### Strain along [010] under uniaxial stress needed for a given band gap in SiGeN2O (Cm)

At which strain along [010] under uniaxial stress does the band gap of SiGeN2O (Cm) reach 3.313 eV, within 0.010 eV? Calculations with LDA in SIESTA 5.4.2 answer this. The geometries used here were relaxed with PBE first. Calculations can be done for 0, +1, +2 and +3 % and for no other setting.

The search begins with a run at 0 %, which gives 3.379 eV. The first run sat at the edge of the available settings. Its value came out too high. All remaining candidates lie on one side, and +1 % is next. It yields 3.316 eV. This falls within the tolerance of the target value, 3.313 eV. The search ends after two runs.